Search for a given minimum direct gap among crystals that contain arsenic

For 12 crystals that contain arsenic, the minimum direct gap is calculated successively with PBE+D3 in GPAW until one is found with a value of 1.30 eV, within 0.10 eV. Structural relaxation preceded these calculations and was performed with PBEsol.

For all candidates, the mean atomic mass is available beforehand and appears in the table that follows.

| candidate | mean atomic mass (u) |
|---|---|
| Ga2AsP (I-42d) | 61.34 |
| Al2GaIn3As3P3 (Cm) | 65.49 |
| In3AsP2 (Imm2) | 80.22 |
| CdAs (Pbca) | 93.67 |
| AlAsO4 (I-4) | 27.65 |
| Zn2As2O7 (C2/m) | 35.69 |
| Al2AsP (R3m) | 39.96 |
| Al3AsP2 (P3m1) | 36.30 |
| BiAsO4 (I4_1/a) | 57.98 |
| Ga2In2AsP3 (Pmm2) | 67.12 |
| Al4Ga4AsP7 (P3m1) | 42.41 |
| Ga5SbAs4 (Cm) | 77.01 |

Earlier results for crystals that contain arsenic show that those with a higher mean atomic mass mostly have a smaller minimum direct gap, and this tendency guides the choice of candidates.

For Ga5SbAs4, the first candidate, the minimum direct gap is found to be 0.25 eV.

Because this value is below the target, the next calculation concerns Ga2AsP, whose mean atomic mass is lower, at 61.34 u. It returns 1.24 eV.

With 1.24 eV, Ga2AsP satisfies the target of 1.30 eV, after two runs.